Which of the crystals that contain scandium has the Young's modulus we want?

Among 10 crystals that contain scandium, which one has a Young's modulus of 145.97 GPa, within 7.00 GPa? I find out with PBEsol calculations in VASP 6.6.1, one crystal at a time.

From earlier calculations I already know the mean nearest-neighbour distance of every candidate:

```json
[
  {"candidate": "Sc2C3N6", "structure": "C2/m", "mean nearest-neighbour distance (Å)": 1.40},
  {"candidate": "ScAl2N3", "structure": "I-4m2", "mean nearest-neighbour distance (Å)": 1.94},
  {"candidate": "Li2ScBiS4", "structure": "C2/m", "mean nearest-neighbour distance (Å)": 2.62},
  {"candidate": "ScAlGa2N4", "structure": "Cmmm", "mean nearest-neighbour distance (Å)": 2.08},
  {"candidate": "YSc3Ni4Bi4", "structure": "P-43m", "mean nearest-neighbour distance (Å)": 2.68},
  {"candidate": "ScZn2PN4", "structure": "I-4", "mean nearest-neighbour distance (Å)": 1.81},
  {"candidate": "YSc2GaN4", "structure": "R-3m", "mean nearest-neighbour distance (Å)": 2.24},
  {"candidate": "Sc7Ti", "structure": "P-6m2", "mean nearest-neighbour distance (Å)": 3.10},
  {"candidate": "Sc2GaIn3N6", "structure": "C2/m", "mean nearest-neighbour distance (Å)": 2.22},
  {"candidate": "Sc3CdC", "structure": "Pm-3m", "mean nearest-neighbour distance (Å)": 2.44}
]
```

Among crystals that contain scandium, earlier results show that a larger mean nearest-neighbour distance mostly comes with a lower Young's modulus. So I use the mean nearest-neighbour distance to decide which candidate to try.

For ScAl2N3, the first candidate, I get a Young's modulus of 183.73 GPa. I need a lower value, so I go to a crystal with a larger mean nearest-neighbour distance. For ScAlGa2N4, with 2.08 Å, I get 369.78 GPa. The result for ScAlGa2N4 moved away from the target, against the rule of thumb, so mean nearest-neighbour distance is not all that counts. I continue the search. I need a lower value, so I go to a crystal with a larger mean nearest-neighbour distance. For YSc3Ni4Bi4, with 2.68 Å, I get 145.63 GPa. That fits 145.97 GPa within the tolerance, and the search ends after three runs.